For LiIO3 (P6_3), the question is what strain along [0001] under uniaxial stress gives a birefringence of -0.133, within 0.001. Runs at different settings were calculated in Quantum ESPRESSO with PBEsol. No settings other than -1, 0, +1 and +2 % can be used in the calculations.

At +2 %, the first calculation gives -0.126. Since the first result was too high and it came from the setting at the very end of the range, the search had to move in the only direction left. This led to +1 %, which gave -0.128. A straight line through the last two runs reaches the target at about -1.5 %. The nearest setting available is -1 %, which gives -0.134. With this value inside the tolerance, the search is finished.